Target: shear modulus of PbSe (rock salt) equal to 37 GPa (tolerance 1 GPa). Varied: share of Pb replaced by Ge. Method: PBE, GPAW. No runs are provided outside the set 0, 25, 50, 75 and 100 %.

Run 1: 0 %, result 27 GPa. 25 % is run second. The first run used an extreme setting and gave too low a value, which leaves only settings on one side. The value for 25 % is 29 GPa. Continuing in the same direction, the run at 75 % gives 37 GPa. This value meets the target within the tolerance, and the search is finished after three runs.